This section determines the biaxial strain in the (001) plane at which Co2P (antifluorite) attains a mean nearest-neighbour distance of 2.2409 Å, with a tolerance of 0.0010 Å. All runs use PET-OMat-S in UPET. The available runs are limited to 0, +0.75, +1.5 and +2.25 %.

The search starts at 0 %, where the value is 2.2321 Å. The current value is too low. Since stretching a crystal usually moves its atoms apart, the setting should move accordingly. The next run uses +1.5 %. Its value is 2.2490 Å.

A linear estimate from the last two runs puts the target near +0.78 %. We run at +0.75 %, the closest available setting, and obtain 2.2404 Å. The tolerance is satisfied. The search therefore ends.